Target: an energy of the first bright exciton of 6.464 eV for HfSiO4 (I4_1/amd), within 0.010 eV. I vary the biaxial strain in the (001) plane and calculate with HSE06+BSE, using VASP 6.6.1. Before computing the values, I relaxed the structures with HSE06. Only -1, -0.5, 0, +0.5 and +1 % can be computed, so I stay with those.

I start at +0.5 %. It gives 6.538 eV.

Above the target. To find the direction, I add a run at 0 %. It gives 6.605 eV.

A straight line through the last two runs reaches the target at about +1.05 %. The nearest setting available is +1 %, which gives 6.470 eV.

This is close enough to 6.464 eV. The search ends after three runs.